The electron affinity of films with (100) faces and the search for a target value

An electron affinity of 3.998 eV, within 0.060 eV, is the target. The 10 candidates are films with (100) faces, and each is calculated individually with revTPSS in VASP. The structures were not relaxed at the level used here. They were relaxed beforehand with PBEsol.

The table below lists the band gap for each candidate. The values come from earlier calculations.

| candidate | crystal structure | film | band gap (eV) |
|---|---|---|---|
| GeSnO4(100) | – | 10 Å, O at the surface | 0.798 |
| Mg2SiSnO6(100) | – | 10 Å, Sn at the surface | 2.511 |
| Mg2SnO4(100) | Pbam | 7.8 Å | 1.952 |
| Ba2Mn2Se2OF2(100) | I4/mmm | 4.2 Å | 0.813 |
| In2TeS(100) | Pmn2_1 | 8.4 Å | 1.008 |
| GaIn2As3(100) | I-4m2 | 8.4 Å | 0.986 |
| TaNbO5(100) | Pmn2_1 | 9.6 Å | 2.190 |
| PbBr2(100) | rutile | 17.6 Å | 2.764 |
| MgSiO3(100) | – | 10 Å, Si at the surface | 3.405 |
| Hf3Sn2O10(100) | – | 9 Å, Sn at the surface | 0.626 |

Earlier results for films with (100) faces point to a relation between band gap and electron affinity. A larger band gap mostly comes with a smaller electron affinity. The search is guided by this relation. The first calculation is for In2TeS(100). It yields an electron affinity of 4.330 eV. The result is above the target. The next candidate, Mg2SnO4(100), has a larger band gap of 1.952 eV and gives 4.567 eV. Contrary to expectation, Mg2SnO4(100) lies further from the target. This shows that the band gap alone does not decide the outcome. Since the result lies above the target, a crystal with a larger band gap is taken next: Mg2SiSnO6(100), at 2.511 eV, which gives 3.844 eV. Line through the last two results: band gap ≈ 2.392 eV. Nearest candidate left is TaNbO5(100) at 2.190 eV. It gives 3.975 eV. With this result, the target of 3.998 eV is met within the tolerance. The crystal sought has thus been found.